# Which of the crystals that contain gallium has the band gap I need

Which of these 9 crystals that contain gallium has a band gap of 3.6 eV, within 0.1 eV? I calculated the band gap with PBEsol in Quantum ESPRESSO 7.5, one candidate at a time.

The table below gives the formation energy of each candidate, taken from earlier calculations.

| candidate | structure | formation energy (eV/atom) |
|---|---|---|
| AlGa6InN8 | P-42m | -0.62 |
| Al3Ga2In3N8 | Pm | -0.67 |
| MgAlGa3CdO8 | R3m | -2.16 |
| AlGa2Sb3 | P3m1 | -0.12 |
| AlGaO3 | Pmn2_1 | -2.36 |
| Al3Ga2InAs3P3 | P1 | -0.38 |
| LiGaSiO4 | C2/m | -2.35 |
| AlGa5N6 | P3m1 | -0.75 |
| HfGaAu | half-Heusler | -0.53 |

Earlier results for crystals that contain gallium show that those with a higher formation energy mostly have a smaller band gap. I used this to guide the choice.

The search starts at AlGa2Sb3, whose band gap is 0.3 eV. Too low. I moved to LiGaSiO4, whose formation energy is lower at -2.35 eV/atom, and got 3.6 eV. This is the crystal I was looking for, so the search ends here.